Our task is to find the biaxial strain in the (001) plane at which Au (fcc) has a volume per atom of 16.831 Å³, within 0.005 Å³. Calculations with LDA, run in GPAW, will answer it. We can carry out runs at -0.8, 0, +0.8 and +1.6 % and at no other settings.

At +0.8 %, the starting point, the result is 16.903 Å³. So far the value is too high. Physics gives a clear hint here: stretching a crystal usually gives it more volume. Following that hint, we move to -0.8 % and obtain 16.832 Å³. This meets the tolerance, and no further runs are needed.